### The longitudinal speed of sound of crystals that contain hafnium: a search for a wanted value

Which of these 10 crystals that contain hafnium has a longitudinal speed of sound of 7.434 km/s, within 0.100 km/s? To find out, we calculate the longitudinal speed of sound candidate by candidate, with PBEsol in Quantum ESPRESSO.

The following table gives the volume per atom for each candidate, as obtained in earlier calculations.

| candidate | structure | volume per atom (Å³) |
|---|---|---|
| Hf2TaC2N | P-3m1 | 11.51 |
| HfSnSe | P4/nmm | 21.05 |
| HfGeO4 | P-42_1m | 10.94 |
| HfNb3CN3 | Pm-3m | 10.83 |
| Hf3SiO8 | Immm | 11.14 |
| Zr3HfCN3 | Pm-3m | 11.91 |
| HfAs | rock salt | 19.25 |
| HfGeO3 | R3m | 13.95 |
| HfTaNbC3 | I4mm | 11.35 |
| SrHfAl2O6 | P4/mmm | 9.95 |

For crystals that contain hafnium, earlier results suggest a simple trend: the volume per atom and the longitudinal speed of sound tend to move in opposite directions, so a larger volume per atom mostly means a lower longitudinal speed of sound. We let this trend guide the search. The first candidate is Hf3SiO8, and its longitudinal speed of sound comes out as 6.585 km/s. That lies below the target, so we look for a smaller volume per atom. The choice is SrHfAl2O6, whose volume per atom is 9.95 Å³, and the result is 7.559 km/s. From a linear estimate based on the last two runs, the target should lie at a volume per atom near 10.10 Å³. The closest candidate left is HfNb3CN3, with 10.83 Å³. Its result is 7.480 km/s. Since this falls within the tolerance, this crystal is the answer, found after three runs.